We want to find the number of layers that brings the work function of NbSe2 (P6_3/mmc) to 5.839 eV, with a tolerance of 0.005 eV, using LDA calculations in VASP 6.6.1. The crystal structures used here had been relaxed beforehand with another method, PBE+D3(BJ). In this exercise the calculations can be carried out only at the settings 1, 2, 3 and 5 layers, so the answer must be chosen from among these values.

Starting at 3 layers, we find 5.865 eV. The value is above the target. Since one run alone does not show the direction, we try 1 layer next and obtain 5.777 eV. With the target bracketed by the runs at 1 layer and 3 layers, we take 2 layers as the next setting and find 5.839 eV. This is within the tolerance of the target, so the search ends here.

The runs discussed so far are gathered here, listed in the order in which they were performed.

| layers | work function (eV) |
|---|---|
| 3 | 5.865 |
| 1 | 5.777 |
| 2 | 5.839 |